At which strain along [0001] under uniaxial stress does ZnSiN2 (P3m1) have a band gap of 0.65 eV, within 0.01 eV? Calculations with PBEsol in VASP provide the answer. We cannot choose the setting freely, because runs are possible only at -1, 0, +1 and +2 %.

The first run, at 0 %, gives 0.72 eV. We are above the target, and with only one run the way forward is not clear. At -1 % the value is 0.74 eV. The last step went the wrong way, so the next run is at +2 %, on the other side. It gives 0.65 eV. This is within the tolerance of the target, so the search ends here.